Calculations with PET-OMat-S in UPET 0.3.1 were used to find the biaxial strain in the (100) plane that brings the volume per atom of InAlSb2 (Cm) to 26.13 Å³ within 0.03 Å³. The computed settings are restricted to -1, -0.5, 0, +0.5 and +1 %.

The initial calculation at -0.5 % yields 25.95 Å³. It is known that stretching a crystal usually gives it more volume. As the value so far is too low, the next run used +0.5 % and yielded 26.31 Å³.

The last two results, connected by a straight line, meet the target at about 0.00 %. At 0 %, the closest available setting, the result is 26.12 Å³. This is within the tolerance, and the search ends after three runs.

All runs are summarized in the table below, in the sequence in which they were carried out.

```
strain (%)  volume per atom (Å³)
-0.5                       25.95
0.5                        26.31
0                          26.12
```